This section searches 9 crystals of space group R-3m for a crystal with a maximum zone-centre phonon frequency without LO shift of 225 cm⁻¹, to within 20 cm⁻¹. Each candidate in turn is calculated in GPAW with LDA.

The table that follows lists the bulk modulus of each candidate, taken from earlier calculations.

```
candidate	bulk modulus (GPa)
LiYTe2	39.74
ScInN2	211.52
LiAlSe2	57.61
NaInF4	77.38
V2CO	291.91
C	171.39
LiAlTe2	43.20
Ba2PI	32.11
NaYS2	53.85
```

Within crystals of space group R-3m, earlier results show the maximum zone-centre phonon frequency without LO shift mostly rising as the bulk modulus does, so that a higher bulk modulus points to a higher maximum zone-centre phonon frequency without LO shift. This guides the selection.

The first candidate is NaInF4, whose maximum zone-centre phonon frequency without LO shift comes out at 485 cm⁻¹. Being too high, the value points to a lower bulk modulus. Accordingly, Ba2PI (32.11 GPa) is calculated next, giving 211 cm⁻¹. This crystal is the one sought, and the search ends after two runs.